This search targets a mean nearest-neighbour distance of 2.333 Å (within 0.001 Å) for HfI2F2 (Cmmm), varying the pressure. All runs use PBE+D3(BJ) in GPAW. Runs can be performed at 0, 0.5, 1 and 1.5 GPa, but not at any intermediate setting.

Starting at 0 GPa, we obtain 2.344 Å. Because pressure usually brings the atoms closer together, a value that is too high points toward 0.5 GPa. That run gives 2.338 Å. Fitting a straight line to the last two runs gives about 0.92 GPa. Running at 1 GPa, the nearest setting, yields 2.333 Å. This is within the tolerance, so the search ends here after three runs.

The table below lists all runs described above, in the order in which they were made.

| pressure (GPa) | mean nearest-neighbour distance (Å) |
|---|---|
| 0 | 2.344 |
| 0.5 | 2.338 |
| 1 | 2.333 |